What strain along [001] under uniaxial stress brings the volume per atom of SrTiO3 (cubic perovskite) to 12.45 Å³, within 0.01 Å³? This was settled by calculations with PBE, using GPAW 26.7.0. Runs can only be carried out at the following settings: 0, +1, +2 and +3 %.

A first run was made at 0 % and gave 12.26 Å³.

Because the result so far was too low and stretching a crystal usually gives it more volume, +2 % was chosen next. It gave 12.39 Å³.

By a linear estimate through the last two runs, about +2.9 % would be needed. At +3 %, the nearest setting available, 12.45 Å³ was obtained.

This agrees with the target of 12.45 Å³ within the tolerance. In total, three runs were made.